We want to find the pressure at which HfNbNi2 (P4/mmm) has a maximum zone-centre phonon frequency without LO shift of 211.78 cm⁻¹, to within 1.00 cm⁻¹, using PET-OMat-S calculations in UPET. Calculations are available only at the following settings: 0, 3, 6 and 9 GPa.

The search opens with a run at 9 GPa, which gives 217.40 cm⁻¹. Starting at the limit of the range, the first run gave too high a value. The remaining settings all lie on one side of it. Of these, 3 GPa comes next. Its run gives 204.19 cm⁻¹.

Following a straight line through the previous two results leads to about 6.4 GPa, so the next run is at 6 GPa. It gives 211.09 cm⁻¹. Since this agrees with 211.78 cm⁻¹ within the tolerance, the search is complete after three runs.

The following table gathers the runs described in this section, arranged in the order in which they were performed.

```
pressure (GPa)  max. phonon at Γ, no LO shift (cm⁻¹)
9                                             217.40
3                                             204.19
6                                             211.09
```